Search for a target Debye temperature among crystals of space group Imm2 that contain tellurium

The target was a Debye temperature of 133 K, within 4 K, and the candidates were 9 crystals of space group Imm2 that contain tellurium. I calculated them one at a time with SevenNet-l3i5 in SevenNet 0.13.0. Earlier calculations had given the mean nearest-neighbour distance for every candidate, listed below.

```
candidate,mean nearest-neighbour distance (Å)
MgZn2Cd2Te5,2.7526
CdHg4Te5,2.8776
MoSnTe2S2,2.5625
Cd7Te2Se2S3,2.6457
Zn4HgTeSe4,2.5379
Hg3TeSe2,2.7439
Mg5TeSe2S2,2.5378
Zn3TeSe2,2.5168
Hg5TeSe2S2,2.6573
```

I relied on a trend seen in earlier results for crystals of space group Imm2 that contain tellurium: a larger mean nearest-neighbour distance mostly came with a lower Debye temperature.

First I calculated Cd7Te2Se2S3. Its Debye temperature was 178 K.

That was too high, so I took a crystal with a larger mean nearest-neighbour distance next: MgZn2Cd2Te5, with a mean nearest-neighbour distance of 2.7526 Å. It gave 176 K.

Since the value was too high, I went for CdHg4Te5, with a larger mean nearest-neighbour distance of 2.8776 Å. It came out at 132 K.

With this crystal inside the tolerance, the search was complete after three runs.